Out of 8 films that contain silicon, we want the one with an ionisation energy of 6.64 eV, within 0.10 eV. Candidates are calculated in turn with RPBE, using SIESTA 5.4.2. Before these calculations, the structures had been relaxed with PBE. Earlier calculations provide the band gap for every candidate, listed in the following table.

```
candidate,crystal structure,film,band gap (eV)
Si2N2O(110),Cmc2_1,18.9 Å,3.704
SiO2(100),C222_1,4.4 Å,5.531
SiGe(11-20),P3m1,"6.0 Å, H-capped",1.672
ZnSiN2(11-20),P3m1,7.7 Å,1.129
ZrSiO4(110),I4_1/amd,7.1 Å,4.026
SiGeN2O(010),Cm,4.5 Å,0.676
Si3Ge2Sn(11-20),P3m1,"4.1 Å, H-capped",2.190
TiSiC2(11-20),P6_3mc,8.0 Å,0.917
```

Earlier results for films that contain silicon show that those with a larger band gap mostly have a higher ionisation energy. We use this to choose the next candidate. For SiGe(11-20), the first candidate, the ionisation energy is 4.69 eV. Below the target, so a larger band gap is next: ZrSiO4(110) with 4.026 eV. Result: 7.54 eV. Drawing a line through the last two points, the target sits near a band gap of 3.283 eV. Si2N2O(110) comes closest with 3.704 eV and gives 6.59 eV. That is close enough to 6.64 eV. This crystal is the answer, and the search took three runs.